Using r2SCAN in VASP 6.6.1, we determine the pressure at which NbN (WC type) attains a lattice parameter c of 2.870 Å, to within 0.001 Å. We compute this quantity only at 0, 2.5, 5 and 10 GPa.

We start at 0 GPa and obtain 2.877 Å. So far the value is too high. The known trend that pressure usually shortens the lattice parameters points toward 5 GPa, and the run there produces 2.864 Å. A straight line through the last two runs reaches the target at about 2.7 GPa. The nearest available setting, 2.5 GPa, gives 2.870 Å. This result lies within the tolerance, and the search ends.